Among 14 films that contain magnesium, the aim was to find one whose band gap is 1.30 eV, give or take 0.10 eV. Each candidate was calculated in turn with PBE, using VASP 6.6.1.

For each candidate, the mean nearest-neighbour distance is known from earlier work, and I've listed it below.

<table>
<tr><th>candidate</th><th>crystal structure</th><th>film</th><th>mean nearest-neighbour distance (Å)</th></tr>
<tr><td>CaMg2Bi2(0001)</td><td>P-3m1</td><td>7.6 Å</td><td>2.9519</td></tr>
<tr><td>MgBe3O4(010)</td><td>Cm</td><td>5.7 Å</td><td>1.6179</td></tr>
<tr><td>Mg5Te2S3(100)</td><td>I-4m2</td><td>4.3 Å</td><td>2.4903</td></tr>
<tr><td>MgPbTeSe(11-20)</td><td>R3m</td><td>8.5 Å</td><td>2.7096</td></tr>
<tr><td>Mg2PCl(11-20)</td><td>P3m1</td><td>4.0 Å</td><td>2.4680</td></tr>
<tr><td>Mg2CdO3(010)</td><td>Immm</td><td>6.7 Å</td><td>2.1658</td></tr>
<tr><td>Mg5Au(10-10)</td><td>R32</td><td>7.7 Å</td><td>2.7949</td></tr>
<tr><td>Ca6MgAu(100)</td><td>C2/m</td><td>11.8 Å</td><td>3.0001</td></tr>
<tr><td>Mg3PN(100)</td><td>Pnma</td><td>5.9 Å</td><td>2.1309</td></tr>
<tr><td>MgHf(11-20)</td><td>WC type</td><td>4.6 Å</td><td>2.9608</td></tr>
<tr><td>MgMnS2(010)</td><td>Cm</td><td>7.3 Å</td><td>2.4019</td></tr>
<tr><td>BaSrMg2(010)</td><td>Cm</td><td>6.1 Å</td><td>3.3058</td></tr>
<tr><td>MgO(001)</td><td>rock salt</td><td>12.7 Å</td><td>2.1172</td></tr>
<tr><td>MgPtSb(110)</td><td>half-Heusler</td><td>6.7 Å</td><td>2.6767</td></tr>
</table>

Earlier results for films that contain magnesium show that those with a larger mean nearest-neighbour distance mostly have a smaller band gap, and I used that to guide the choice.

For MgPtSb(110), the first candidate, the band gap came out as 0.00 eV.

That is too low, so the next candidate had a smaller mean nearest-neighbour distance: Mg3PN(100), at 2.1309 Å. It gave 1.33 eV.

This crystal fits the target, so no further candidates needed checking.